Search over biaxial strain in the (001) plane for a target phonon-limited hole mobility at 300 K of ZnS (zinc blende)

Goal: a phonon-limited hole mobility at 300 K of 68.20 cm²/(V s) (tolerance 0.80 cm²/(V s)) for ZnS (zinc blende), by adjusting the biaxial strain in the (001) plane. Method: PBEsol in Quantum ESPRESSO. Mobilities combine HSE06 bands (VASP) with GGA electron–phonon couplings (Quantum ESPRESSO). My runs are restricted to a fixed set of settings, namely -3, -2, -1 and 0 %.

The first run, at 0 %, gave 47.62 cm²/(V s). I started at the end of the available range and got a value that was too low. That leaves only the settings on one side, and I continued with −1 %, which gave 56.21 cm²/(V s).

From a straight line through the last two runs I expected the target near −2.4 %. The run at −2 %, the nearest setting, gave 66.59 cm²/(V s). I continued in the same direction to −3 %, since the previous step had not gone far enough. It gave 70.72 cm²/(V s). I found no setting that gives 68.20 cm²/(V s) within the tolerance. The settings −3 % and −2 % are adjacent, and their results lie on either side of the target without reaching it. Of the two, −2 % comes closest with 66.59 cm²/(V s). Interpolating linearly, the target would be reached at about −2.4 %.